Finding the biaxial strain in the (010) plane at which CaCO3 (Pnma) reaches a target density

Using PBE in VASP, we search for the biaxial strain in the (010) plane at which the density of CaCO3 (Pnma) equals 2.54 g/cm³ within 0.01 g/cm³. The available runs cover -1, 0, +1 and +2 %, and no other settings.

At 0 %, the first calculation gives 2.58 g/cm³.

So far the value is too high. Since stretching a crystal usually lowers its density, the next run uses +1 %, which gives 2.54 g/cm³. This is within the tolerance, so the search ends here.